To find the biaxial strain in the (001) plane at which the minimum direct gap of Cd3TeO6 (P2_1/c) comes to 2.244 eV (within 0.010 eV), I did a series of HSE06@PBE calculations with GPAW 26.7.0. For the geometries, I used structures relaxed with PBEsol. Only -1, 0, +1 and +2 % are available as settings for these runs.

The run at 0 % came first, with 2.220 eV. The value was below the target, so I added a run at +2 % to see the direction. That gave 1.992 eV. That went the wrong way, so I tried −1 %, on the other side. It gave 2.249 eV. Since that falls inside the tolerance, no further runs were needed. In total it took three runs.